### Picking a crystal by band gap from among crystals of space group C2/m

Let's find a crystal among 10 crystals of space group C2/m whose band gap is 0.9 eV, within 0.2 eV. We run FLEUR with PBEsol on one candidate at a time. These calculations use structures that were relaxed with a different method, PBE+D3(BJ).

To guide the choice we have the mean atomic mass for all candidates, as listed here.

| candidate | mean atomic mass (u) |
|---|---|
| BiSbS3 | 85.4 |
| ZnCdCl4 | 53.3 |
| AlCl3 | 33.3 |
| CaMgCl4 | 34.4 |
| InAuCl4 | 75.6 |
| HfTiSe4 | 90.4 |
| NaBiCl4 | 62.3 |
| HfSnS4 | 70.9 |
| AlAuCl4 | 61.0 |
| InSbS3 | 66.6 |

To choose the next candidate, we lean on earlier results for crystals of space group C2/m, which show that those with a higher mean atomic mass mostly have a smaller band gap.

Our first choice is AlAuCl4, and we get 1.4 eV. The result exceeds the target, so a higher mean atomic mass is needed. InSbS3 has 66.6 u and gives 0.9 eV. That settles it: this is the crystal we were looking for, found after two runs.